Take GaN (wurtzite). Which strain along [1-100] under uniaxial stress gives it a uniaxial stress of −3.5 GPa, to within 0.7 GPa? We'll find out by running r2SCAN in VASP. Runs are possible at -2.4, -1.2, +1.2 and +2.4 %. That's the full list.

Let's begin at +2.4 %. We get 7.1 GPa. The last value was too high. We know more stretching needs more tensile stress. That tells us the side to search. +1.2 % is next, and it gives 3.5 GPa. The straight line through the last two results reaches the target near −1.1 %. So next is −1.2 %, the closest we have. That gives −3.6 GPa. That is close enough to −3.5 GPa. The search is done after three runs.